# Finding the thickness of a film with (11-20) faces that gives AlGa2As2P (P3m1) a chosen ionisation energy

We look for the thickness of a film with (11-20) faces that gives AlGa2As2P (P3m1) an ionisation energy of 5.177 eV, within 0.010 eV, using PBEsol calculations in GPAW 26.7.0 with local orbitals. These calculations start from structures that had already been relaxed with PBE. The available runs cover 4, 6, 8 and 10 Å and nothing in between.

The first run, at 4 Å, gives 5.435 eV. An extreme setting was tried first, and the result was too high. The settings on the far side of it do not exist, so the search turns to 6 Å. This run gives 5.243 eV. The value moved toward the target without reaching it. Going further on, to 8 Å, gives 5.182 eV. This result falls inside the tolerance, and the search stops here.